The band gap of crystals of space group Cm and the selection of a candidate

We looked for a crystal with a band gap of 0.4 eV, within 0.1 eV, among 9 crystals of space group Cm. Each candidate was calculated in turn with RPBE in GPAW 26.7.0. The crystal structures had been relaxed beforehand with PBE.

The values of the mean atomic mass, known in advance for each candidate, are collected below.

| candidate | mean atomic mass (u) |
|---|---|
| Al2GaAsP2 | 43.4 |
| Ga3InO6 | 42.0 |
| Si2Sn | 58.3 |
| Si2Ge | 42.9 |
| Si2Pb | 87.8 |
| AlGaInN3 | 42.3 |
| Al3Ga5N8 | 33.9 |
| MnZnS2 | 46.1 |
| GaInN2 | 53.1 |

The selection was guided by earlier results for crystals of space group Cm, in which the band gap was mostly smaller where the mean atomic mass was higher.

For Si2Ge, the first candidate, the band gap was 0.7 eV.

Too high a value led to MnZnS2, whose mean atomic mass of 46.1 u was higher. The calculation gave 1.4 eV.

Contrary to the rule of thumb, MnZnS2 gave a value further from the target. The mean atomic mass was thus not the only factor, and the search continued. Since the result was too high, the search moved to GaInN2, a crystal with a higher mean atomic mass of 53.1 u. Its value was 0.4 eV.

The crystal examined last was accordingly the one being looked for.